A crystal with a chosen density of states near the Fermi level among films with (001) faces that contain carbon

The task is to find which of 13 films with (001) faces that contain carbon has a density of states near the Fermi level of 0.16 states/eV per atom, to within 0.02 states/eV per atom. We work through the candidates one by one. The calculations use PBE in VASP 6.6.1. Earlier calculations give the mean nearest-neighbour distance for each candidate. They are listed in the table below.

| candidate | crystal structure | film | mean nearest-neighbour distance (Å) |
|---|---|---|---|
| HfTaWC3(001) | – | 10 Å, W at the surface | 2.1867 |
| Nb3CN2(001) | Immm | 9.5 Å | 2.1376 |
| ZrC(001) | – | 9 Å, Zr at the surface | 2.3035 |
| Ta2NbC3(001) | I4/mmm | 6.7 Å | 2.1677 |
| WMoC(001) | P2_1/c | 12.2 Å | 2.0903 |
| HfTaNbC3(001) | – | 10 Å, Nb at the surface | 2.2143 |
| Hf3CN2(001) | I4/mmm | 13.8 Å | 2.2417 |
| La2BC3(001) | – | 13 Å, B at the surface | 1.7649 |
| Ta2VC3(001) | – | 14 Å, Ta at the surface | 2.1384 |
| Zr3CN2(001) | I4/mmm | 7.0 Å | 2.2626 |
| Hf2Nb3C5(001) | – | 11 Å, Hf at the surface | 2.2062 |
| HfC(001) | rock salt | 11.6 Å | 2.2791 |
| Ta4Nb2V3C9(001) | – | 14 Å, Nb at the surface | 2.1317 |

For films with (001) faces that contain carbon, earlier results show that the mean nearest-neighbour distance and the density of states near the Fermi level mostly move in opposite ways. So a larger mean nearest-neighbour distance points to a lower density of states near the Fermi level. I chose candidates with this in mind.

1. For Hf2Nb3C5(001), the first candidate, we get 0.31 states/eV per atom.
2. Since the result is too high, we look for a larger mean nearest-neighbour distance. ZrC(001) has 2.3035 Å. Its result is 0.17 states/eV per atom.

This is within the tolerance of the target. So this is the crystal we were looking for.